Calculations with MACE-MPA-0, run in MACE 0.3.16, can tell us at which strain along [100] under uniaxial stress the mean nearest-neighbour distance of ZnCd3S4 (Cm) comes to 2.4593 Å, within a tolerance of 0.0007 Å. Only the following settings can be computed: -2.4, -1.2, 0, +1.2 and +2.4 %.

At 0 %, the starting point, the result is 2.4666 Å. With the current result too high, physics offers a clear hint: stretching a crystal usually moves its atoms apart. Following that hint, the search moves to -2.4 %, which gives 2.4598 Å. That result lies within the tolerance, and the search ends here, after two runs.